**Screening crystals of space group I-4m2 that contain nitrogen for a given maximum zone-centre phonon frequency without LO shift**

Which of 14 crystals of space group I-4m2 that contain nitrogen has a maximum zone-centre phonon frequency without LO shift of 591.74 cm⁻¹, within 20.00 cm⁻¹? The maximum zone-centre phonon frequency without LO shift is calculated with SevenNet-l3i5 in SevenNet, one candidate at a time.

Earlier calculations give the mean nearest-neighbour distance of each candidate, as listed below.

| candidate | mean nearest-neighbour distance (Å) |
|---|---|
| ZrHf2TiN4 | 2.230 |
| Sc3Ti2N3O4 | 1.988 |
| Hf2NbAlN4 | 2.143 |
| AlGa4As4N | 2.356 |
| GaCu2IN2 | 2.182 |
| Zr2HfTiN4 | 2.224 |
| Zr2HfAlN4 | 2.156 |
| ScCu2IN2 | 2.174 |
| ZrHf2TaN4 | 2.239 |
| YSc2InN4 | 2.269 |
| Al3P2N | 2.156 |
| YSc2Ga2N5 | 2.076 |
| B7SbN6 | 1.627 |
| Ti2Al3N3O4 | 1.943 |

The choice rests on earlier results for crystals of space group I-4m2 that contain nitrogen, in which a larger mean nearest-neighbour distance mostly comes with a lower maximum zone-centre phonon frequency without LO shift.

The first candidate is AlGa4As4N, and its maximum zone-centre phonon frequency without LO shift comes out as 377.33 cm⁻¹.

The value falls short, so the next candidate has a smaller mean nearest-neighbour distance: ScCu2IN2 (2.174 Å), giving 497.99 cm⁻¹.

A linear estimate puts the target near a mean nearest-neighbour distance of 2.033 Å, so YSc2Ga2N5, the nearest remaining at 2.076 Å, comes next. The result is 663.50 cm⁻¹.

By a straight line through the last two results, the target lies at a mean nearest-neighbour distance of roughly 2.118 Å. Next is Hf2NbAlN4 (2.143 Å), with a result of 554.12 cm⁻¹.

No untried candidate has a mean nearest-neighbour distance between 2.076 Å and 2.143 Å, which is where the results so far and the search rule put the wanted crystal. The search therefore stops. Its closest result was 554.12 cm⁻¹, for Hf2NbAlN4.